Tuning the in-plane stress of YPtSb (half-Heusler) by biaxial strain in the (001) plane

The question for this entry: at which biaxial strain in the (001) plane does the in-plane stress of YPtSb (half-Heusler) reach -2.0 GPa, within 0.3 GPa? We answer it with PET-OMat-S calculations in UPET. Calculations can be done at -2, -1, +1 and +2 %, and at no other setting.

At +1 % the result is 1.7 GPa. Our last value was too high, and since more stretching needs more tensile stress, we know where to look next. The run at -2 % gives -3.7 GPa. The linear estimate from the two latest results is about -1.1 %. At -1 %, the nearest available setting, the result is -1.8 GPa. That meets the target of -2.0 GPa within the tolerance, so no further runs are needed.